# Setting the uniaxial stress of AlAgS2 (P3m1) by varying the strain along [11-20] under uniaxial stress

Calculations with AM05 in VASP 6.6.1 are used to find the strain along [11-20] under uniaxial stress at which AlAgS2 (P3m1) has a uniaxial stress of 0.56 GPa, to within 0.10 GPa. No settings other than -1, -0.5, +0.5 and +1 % were considered in the runs.

The search is started at -1 %, which gives -1.10 GPa. It is known that more stretching needs more tensile stress. As the current value is too low, -0.5 % is run next and gives -0.54 GPa. Linear estimation from the last two results gives about +0.48 %. At +0.5 %, the nearest setting available, 0.52 GPa is obtained. The target is thus met within the tolerance after three runs.